### Searching among crystals that contain magnesium for a given band gap

Which of 13 crystals that contain magnesium has a band gap of 1.455 eV, to within 0.100 eV? We calculate the band gap with PW91 in SIESTA, one candidate at a time. We did not relax the structures with the same method: that step had already been done with PBEsol.

Each candidate's mean atomic mass is already available. The table below collects these values.

| candidate | structure | mean atomic mass (u) |
|---|---|---|
| MgSnH3 | Cmcm | 29 |
| Mg2Pt | P6_222 | 81 |
| Mg2Cu | P6_222 | 37 |
| Mg4CdO5 | I4/mmm | 29 |
| Mg4SiSnO8 | F-43m | 27 |
| MgZnSiO4 | Imma | 26 |
| MgCd3SiSnO8 | R3m | 45 |
| Mg4SiGeO8 | P3m1 | 23 |
| Mg2Pd | P6_222 | 52 |
| Mg2ZrGeO6 | Pmm2 | 31 |
| Mg2ZrSiO6 | Pmm2 | 26 |
| Mg3AsN | Pnma | 32 |
| Mg4ZnO5 | I4/mmm | 24 |

We let earlier results for crystals that contain magnesium guide the choice. In those, a higher mean atomic mass mostly came with a smaller band gap. Our first candidate, Mg4SiGeO8, has a band gap of 3.983 eV. The result is above the target. We therefore try Mg2Pd, with a higher mean atomic mass of 52 u, and obtain 0.000 eV. This is too low, so we turn to a crystal with a lower mean atomic mass: Mg2Cu, whose mean atomic mass is 37 u. It gives 0.000 eV. The value lies below the target. Moving to a lower mean atomic mass, we calculate Mg4ZnO5, whose mean atomic mass is 24 u, and get 2.889 eV. The value lies above the target. Moving to a higher mean atomic mass, we calculate Mg3AsN, whose mean atomic mass is 32 u, and get 1.531 eV. This is the crystal we were looking for, and the search ends here after five runs.